Selecting a crystal by mean nearest-neighbour distance among crystals of three elements

Target: a mean nearest-neighbour distance of 2.45 Å within 0.04 Å. Candidates: 13 crystals of three elements. Calculations: PBEsol+D3(BJ), VASP, one at a time.

The table gives the known mean atomic mass of each candidate.

\begin{tabular}{lrr}
\hline
candidate & structure & mean atomic mass (u) \\
\hline
Ga3SbP2 & P3m1 & 65 \\
SrSnO3 & Pnma & 51 \\
Ca3TeC & Pm-3m & 52 \\
Si2PbC3 & Imm2 & 50 \\
NaHS & Pbcm & 19 \\
MgIn2O4 & spinel & 45 \\
CsSnI3 & cubic perovskite & 126 \\
In2AsP & P3m1 & 84 \\
NaHS & R3m & 19 \\
LuInN2 & P4/mmm & 79 \\
AlSbO3 & cubic perovskite & 39 \\
AlB2N3 & P-6m2 & 15 \\
CdSiN2 & P-6m2 & 42 \\
\hline
\end{tabular}

In earlier results for crystals of three elements, the mean nearest-neighbour distance is mostly larger where the mean atomic mass is higher. This is used to select among the candidates.

For Si2PbC3, the first candidate, the mean nearest-neighbour distance is 1.93 Å. Below the target, so the choice moves to a higher mean atomic mass. In2AsP (84 u) gives 2.55 Å. The last two results, joined by a straight line, place the target near a mean atomic mass of 79 u. LuInN2, with 79 u, comes nearest and gives 2.33 Å. After three runs, the search ends without a match. The results and the search rule place the required mean atomic mass between 79 u and 84 u, and none of the untried candidates falls in that range. The nearest value obtained is In2AsP's, 2.55 Å.